### Search over pressure for a set volume per atom of KSbF6 (P4_2/mcm)

Question: at which pressure does the volume per atom of KSbF6 (P4_2/mcm) reach 15.82 Å³, within 0.20 Å³? Calculations with WC in SIESTA 5.4.2 are used to find out. Runs can be done only at 0, 2.5, 5 and 10 GPa.

Starting at 0 GPa, the calculation gives 17.61 Å³.

Current value too high. As pressure lowers the volume per atom, 2.5 GPa is the setting to try now. It gives 15.82 Å³.

This meets the target of 15.82 Å³. Search ends.